Picking a crystal by its density from crystals that contain oxygen

Our task is to find, among 11 crystals that contain oxygen, a crystal whose density is 5.009 g/cm³, within 0.100 g/cm³. We use MACE-MPA-0+D3(BJ) in MACE and calculate one candidate after another. For every candidate, the mean atomic mass is known in advance:

```
candidate      structure  mean atomic mass (u)
SrCd2O3             Immm                  60.1
Li2TaNbO6           Pmm2                  38.4
Li2ZrTeO6             R3                  32.9
LaYScAlO6             R3                  39.6
BiIO              P4/nmm                 117.3
ScAl3O6               Cm                  22.2
Ba2SrTi3O9         P-3m1                  43.3
Li2TaAsO6            R-3                  36.6
Hf3TiO8             C222                  59.3
La2C2SO               Cm                  58.3
Hf2TiSnPb4O12       I4mm                  77.2
```

We can use a trend seen in earlier results for crystals that contain oxygen. Those with a higher mean atomic mass mostly have a higher density, which tells us where to look. The first candidate is SrCd2O3, which gives 6.652 g/cm³. That is too high, so next we try a crystal with a lower mean atomic mass: Li2ZrTeO6, whose mean atomic mass is 32.9 u. It gives 4.971 g/cm³. This is the one we were after, with the target of 5.009 g/cm³ met, and the search ends after two runs.